**A target density among crystals that contain copper**

We want to find, among 12 crystals that contain copper, a crystal whose density is 8.731 g/cm³, allowing 0.300 g/cm³. The density is calculated for one candidate after another with PBE in VASP 6.6.1.

We already know the mean atomic mass of all candidates, as follows.

| candidate | structure | mean atomic mass (u) |
|---|---|---|
| Cu4Bi2S | P-3m1 | 100.60 |
| Cu3Au | Cu3Au type | 96.90 |
| CuSbSe4 | R-3m | 83.53 |
| NbCu2 | cubic Laves | 73.33 |
| CuW | zinc blende | 123.69 |
| NaCu | P4/mmm | 43.27 |
| LiCu | P4/mmm | 35.24 |
| CuH8 | C2/m | 7.96 |
| CuAu | R-3m | 130.26 |
| CuSb2 | CdI2 type | 102.36 |
| YCuAs | P4/nmm | 75.79 |
| Cu2PbS4 | P1 | 66.08 |

In earlier results for crystals that contain copper, the mean atomic mass and the density mostly rise together: a higher mean atomic mass tends to come with a higher density. This informs which candidate we take. The search begins with CuSbSe4, whose density turns out to be 6.057 g/cm³. Too low. The next candidate, Cu4Bi2S, has a higher mean atomic mass of 100.60 u and gives 8.712 g/cm³. That settles it: Cu4Bi2S, at 8.712 g/cm³, meets the target after two runs.